Picking a crystal from films that contain sodium by its electron affinity

Among 14 films that contain sodium, we look for one with an electron affinity of 2.615 eV, to within 0.070 eV. Calculations use HSE06@PBE in GPAW 26.7.0, one candidate per run. These calculations start from structures that had already been relaxed with PBE. The candidates and their band gap, as found in earlier calculations, are these:

| candidate | crystal structure | film | band gap (eV) |
|---|---|---|---|
| NaYO2(11-20) | R-3m | 5.1 Å | 3.33 |
| Na2Te(110) | – | 8 Å, Na at the surface | 2.57 |
| Na2Se(110) | antifluorite | 4.8 Å | 2.90 |
| Na2PdAs2(100) | Cmcm | 12.0 Å | 1.08 |
| RbNaS(111) | – | 9 Å, Na at the surface | 2.52 |
| Na2HgO2(100) | I4/mmm | 3.5 Å | 3.18 |
| Na2LiF3(10-10) | P-3m1 | 11.0 Å | 7.19 |
| KNa2AuO2(001) | Pnnm | 7.9 Å | 2.55 |
| KNaTe(001) | Pnma | 18.7 Å | 2.51 |
| NaS(11-20) | P6_3/mmc | 9.0 Å | 2.43 |
| NaF(001) | rock salt | 11.7 Å | 7.68 |
| NaSb(001) | P2_1/c | 16.7 Å | 1.15 |
| K4Na2Te3(110) | – | 8 Å, K at the surface | 2.45 |
| NaLiC2(100) | Imm2 | 4.1 Å | 4.85 |

For films that contain sodium, earlier results show that the electron affinity is mostly smaller where the band gap is larger. We let this guide the search.

We start with NaYO2(11-20). Its electron affinity comes out as 1.736 eV.

The result is below the target, which points to a crystal with a smaller band gap. For Na2PdAs2(100), with a band gap of 1.08 eV, the value obtained is 2.847 eV.

From the last two results, a linear estimate places the target at a band gap of about 1.55 eV. Among the candidates left, NaSb(001) with 1.15 eV is nearest. It gives 2.609 eV.

This crystal meets the target, and the search ends after three runs.